This section looks among 13 crystals of space group R-3m that contain oxygen for one whose density lies within 0.2 g/cm³ of 5.7 g/cm³. Each candidate was calculated in turn with rSCAN in VASP 6.6.1.

The following table gives the known mean atomic mass for every candidate.

```
candidate  mean atomic mass (u)
MgZnO2                       30
InAgO2                       64
CrAuO2                       70
LiCoO2                       24
MgTi4O8                      26
LiAlO2                       16
CrAgO2                       48
ZrHfO4                       56
ZrGeO4                       38
K2MgC2O6                     20
NaScO2                       25
ZrTiO4                       34
KLaO2                        53
```

Earlier results show a tendency among crystals of space group R-3m that contain oxygen: a higher mean atomic mass mostly goes with a higher density. This served as a guide for the choice. I began with ZrGeO4, which gave 6.3 g/cm³. To bring the value down, I chose ZrTiO4, whose mean atomic mass is lower at 34 u. Its result was 5.6 g/cm³. With this result inside the tolerance, this crystal is the one sought, found after two runs.